# Search over strain along [0001] under uniaxial stress for a target minimum direct gap in Si3N4 (P31c)

This report covers a search for the strain along [0001] under uniaxial stress that gives Si3N4 (P31c) a minimum direct gap of 4.65 eV within 0.03 eV, based on PBE calculations in GPAW 26.7.0. No settings other than -2.4, -1.2, 0, +1.2 and +2.4 % can be run.

Starting at 0 %, the result is 4.72 eV. Since the value is too high and one run does not show the trend, the next run is at -1.2 %. Result: 4.56 eV. No available setting meets the target. Settings -1.2 % and 0 % are adjacent and bracket 4.65 eV, yet both miss it by more than the tolerance. Closest result: 0 %, with 4.72 eV. A straight line between the two results crosses the target near -0.5 %.